The aim is to find the biaxial strain in the (001) plane at which CrW3C2N2 (Fmm2) has a volume per atom of 9.98 Å³ (tolerance 0.03 Å³). Calculations were run with r2SCAN in the unnamed code. The available settings are limited to -2.4, -1.2, 0, +1.2 and +2.4 %.

A first calculation at 0 % returns 9.80 Å³. The value so far is too low. Since stretching a crystal usually gives it more volume, the next run used +2.4 %, which gave 10.15 Å³. Drawing a straight line through the last two results puts the target near +1.2 %. At +1.2 %, the nearest setting available, the value is 9.97 Å³. The result at +1.2 %, 9.97 Å³, is within tolerance. In total, three runs were needed.

All of the runs described above are given in the following table, in the order in which they were made.

```
strain (%),volume per atom (Å³)
0,9.80
2.4,10.15
1.2,9.97
```